Our aim was to identify, among 12 tantalum-doped crystals that contain selenium, a crystal with a substitution energy of -0.733 eV to within 0.100 eV. Each candidate's substitution energy was calculated in turn with rVV10 in the unnamed plane-wave code.

The table below lists the change in volume per atom of the candidates, taken from calculations carried out earlier.

| candidate | crystal structure | defect | change in volume (%) |
|---|---|---|---|
| NbWSe3S | Pmm2 | Ta-doped, cell of 24 atoms | 0.00 |
| PtSe2 | CdI2 type | Ta-doped, cell of 54 atoms | 1.29 |
| InSe | P6_3/mmc | Ta-doped, cell of 32 atoms | -1.64 |
| Zr2HfTe2Se2S2 | C2 | Ta-doped, cell of 27 atoms | -1.74 |
| NbWTeSe3 | P3m1 | Ta-doped, cell of 24 atoms | 0.77 |
| W4Te3Se5 | Pm | Ta-doped, cell of 24 atoms | 0.56 |
| NbMoTe2Se2 | P-6m2 | Ta-doped, cell of 24 atoms | 0.26 |
| Zr2TeSe2S | P3m1 | Ta-doped, cell of 24 atoms | -1.72 |
| Zr2TiSe4S2 | P3m1 | Ta-doped, cell of 36 atoms | -1.32 |
| W2TeSe3 | Imm2 | Ta-doped, cell of 24 atoms | 0.53 |
| W3MoTe4Se4 | Pm | Ta-doped, cell of 24 atoms | -0.53 |
| TiSe2 | R-3m | Ta-doped, cell of 36 atoms | 0.16 |

Since earlier work on tantalum-doped crystals that contain selenium found that a larger change in volume per atom usually accompanies a lower substitution energy, the candidates were chosen with this in mind.

1. We began with Ta-doped InSe and obtained a substitution energy of 4.343 eV.
2. That was higher than wanted, so the search continued with Ta-doped NbWTeSe3, which has a larger change in volume per atom at 0.77 %. Its result was -1.025 eV.
3. The last two results, joined by a straight line, suggest a change in volume per atom of about 0.64 %. The nearest remaining candidate is Ta-doped W4Te3Se5 (0.56 %), for which we found -0.776 eV.

With this result the sought crystal had been found, and no further candidates were examined.